**Setting the minimum optical phonon frequency of MgSiN2 (R3m) through the biaxial strain in the (0001) plane**

Goal: the biaxial strain in the (0001) plane at which MgSiN2 (R3m) has a minimum optical phonon frequency of 212.32 cm⁻¹, within 1.00 cm⁻¹. Calculations with PBE in VASP. Runs are possible only at -3, -1.5, 0, +1.5 and +3 %.

At 0 % the result is 203.78 cm⁻¹.

Below target, direction unknown. Second run at +1.5 %: 208.68 cm⁻¹.

The last two points, joined by a straight line, give about +2.6 %. Closest available is +3 %, giving 212.63 cm⁻¹.

This is within tolerance, and the search ends after three runs.